Finding the pressure that gives Al2GaAs3 (Imm2) a chosen volume per atom

We want to find the pressure at which Al2GaAs3 (Imm2) has a volume per atom of 22.41 Å³, within 0.08 Å³. To find it, we use calculations with PBEsol, carried out in VASP. Calculations are available only at the following settings: 0, 1.5, 3, 4.5 and 6 GPa.

At 3 GPa, the first calculation gives 21.99 Å³. The value so far is too low. Since pressure lowers the volume per atom, the next setting should lie on the side this indicates, so we try 1.5 GPa. It gives 22.40 Å³. This is within the tolerance of the target, so the search ends here.